Calculations with CP2K at the PBE level were used to find the share of Bi replaced by Sc for which the density of Bi2SeO2 (I4/mmm) lies within 0.200 g/cm³ of 4.465 g/cm³. I could run the calculations only at the following settings: 0, 25, 50, 75 and 100 %.

A first run at 50 % resulted in 6.841 g/cm³.

The result lay above the target, and with only one run the direction was unclear. A run at 75 % gave 5.738 g/cm³.

Going further in the same direction, to 100 %, gave 4.442 g/cm³.

This meets the target: at 100 %, the value is 4.442 g/cm³. The search took three runs.

An interpolation between the runs places the exact value of 4.465 g/cm³ at about 99.6 %.